The target is a Debye temperature of 577.2 K, within 20.0 K. The candidates are 13 crystals of two elements. One candidate at a time is calculated with PET-OMat-S in UPET. The following table lists each candidate with its mean atomic mass.

```
candidate	structure	mean atomic mass (u)
FeAg3	Pmm2	94.9
CaTe	rock salt	83.8
NbP	rock salt	61.9
CoSi2	fluorite	38.4
TaB2	R-3m	67.5
WO3	ReO3 type	58.0
AlMo2	I4/mmm	73.0
LiH	rock salt	4.0
Si5Pb3	Pmm2	95.3
Tl4C3	R-3m	121.9
FeSe	rock salt	67.4
Nb3Si	Pm-3n	76.7
CdO	wurtzite	64.2
```

Earlier results for crystals of two elements show a trend. Those with a higher mean atomic mass mostly have a lower Debye temperature. This guides the choice of candidate.

The first candidate is LiH. Its Debye temperature comes out as 1135.2 K.

This is above the target. The next candidate should have a higher mean atomic mass. The choice is NbP (61.9 u), which gives 465.5 K.

The last two results, joined by a straight line, suggest a mean atomic mass of about 52.2 u. Among those left, WO3 (58.0 u) is closest, and it gives 588.4 K.

This crystal meets the target of 577.2 K. The search ends here.